Search over biaxial strain in the (11-20) plane for a wanted volume per atom in Ir (hcp)

Search over biaxial strain in the (11-20) plane for Ir (hcp), target volume per atom 14.84 Å³ within 0.03 Å³, using PBEsol in VASP 6.6.1. Settings other than 0, +1.2, +2.4 and +3.6 % cannot be run.

Beginning at 0 %: 14.15 Å³. Stretching a crystal usually gives it more volume. With the value too low, this points to +2.4 %, which gives 14.60 Å³. The last two points, joined by a straight line, give about +3.7 %. Closest available is +3.6 %, giving 14.85 Å³. That meets the target of 14.84 Å³ within tolerance after three runs. Search complete.